The question is which pressure gives Ag3Sn (P-6m2) a change in volume per atom of -3.98 %, with a tolerance of 0.30 %. Runs with LDA in VASP settle it. The calculations cover only the settings 2.5, 5, 7.5 and 10 GPa.

The search opens with a run at 2.5 GPa. It yields -2.24 %. With the first run at the outermost setting and its value too high, all remaining settings lie on a single side. The calculation therefore continues with 5 GPa, which yields -4.19 %. This lies within the tolerance, and the search ends after two runs. The runs, interpolated, give -3.98 % exactly at about 4.73 GPa.